## Finding the share of Ge replaced by Sn that gives GeS2 (I-42d) a chosen mean nearest-neighbour distance

At which share of Ge replaced by Sn does the mean nearest-neighbour distance of GeS2 (I-42d) reach 2.2517 Å, within 0.0060 Å? Calculations with PBEsol in VASP answer this. Calculations are available only at the following settings: 0, 25, 50, 75 and 100 %.

A first run at 100 % yields 2.4106 Å. Since the first run already sat at one end of the range of settings and its value was too high, the remaining candidates all lie on one side of it. Of these, 75 % comes next, and it gives 2.3311 Å. A straight line through the last two runs reaches the target at about 50 %. The nearest available setting is 50 %, which gives 2.2555 Å. This lies close enough to the target, and we stop here.